HSE06@PBE calculations in GPAW are used to identify, among 11 crystals that contain gallium, a crystal whose band gap equals 1.0 eV within 0.1 eV. One candidate is calculated at a time. Structural relaxation was performed separately, using r2SCAN, before the properties were computed. Known values of the mean atomic mass are given for all candidates in the following table.

| candidate | structure | mean atomic mass (u) |
|---|---|---|
| Al5GaN6 | Amm2 | 24.06 |
| GaAlN2 | Cm | 31.18 |
| Al3Ga2InN6 | Pm | 34.94 |
| AlGa3Sb4 | Amm2 | 90.40 |
| Ga6In2SbAsP6 | P1 | 64.41 |
| Y2GaInN4 | Pm | 52.30 |
| Sr4AlGa3Si4H4 | P3m1 | 43.94 |
| Al3Ga3Sb4As2 | Cm | 77.25 |
| Al2GaSbAs2 | I-4m2 | 65.88 |
| AlGaAg2Se4 | I-4 | 78.54 |
| Al2Ga2AsP3 | Cm | 45.16 |

The choice of candidates is guided by earlier results for crystals that contain gallium, in which those with a higher mean atomic mass mostly show a smaller band gap.

For Al2Ga2AsP3, chosen as the starting candidate, the band gap is found to be 2.1 eV.

Since this result is too high, a crystal with a higher mean atomic mass is selected next: Ga6In2SbAsP6, with 64.41 u, which gives 1.4 eV.

Linear estimation based on the last two results indicates a mean atomic mass of roughly 75.41 u. The candidate nearest to this, Al3Ga3Sb4As2 at 77.25 u, results in 1.0 eV.

This crystal is therefore the one sought, and the search was ended after three runs.